At which strain along [001] under uniaxial stress does the volume per atom of HgCdTe2 (P4/mmm) come to 26.770 Å³, within 0.020 Å³? This was determined from LDA calculations in CP2K. Only a fixed set of settings can be used for the runs, namely -0.75, 0, +0.75 and +1.5 %.

The first run, at 0 %, gives 26.657 Å³. The value so far is too low. Since stretching a crystal usually gives it more volume, the next run uses +0.75 %, which gives 26.774 Å³.

This falls within the tolerance, so the search is complete after two runs. Interpolating between the runs, a value of exactly 26.770 Å³ is estimated at about +0.724 %.